For Na3CaYS4 (P-43m), which share of Na replaced by Cu brings the mean nearest-neighbour distance to 2.67 Å, within 0.01 Å? We calculate it with PET-OMAD-S, using UPET 0.3.1. The settings we can actually compute are 0, 33.3, 66.7 and 100 %, and no others.

Run one, at 66.7 %: 2.51 Å. Too low, and with a single point the direction is unclear. A second run at 100 % gives 2.48 Å.

The result moved away from the target, so the next run is at 0 %, the other way: 2.68 Å. That is within the tolerance, so the search stops here.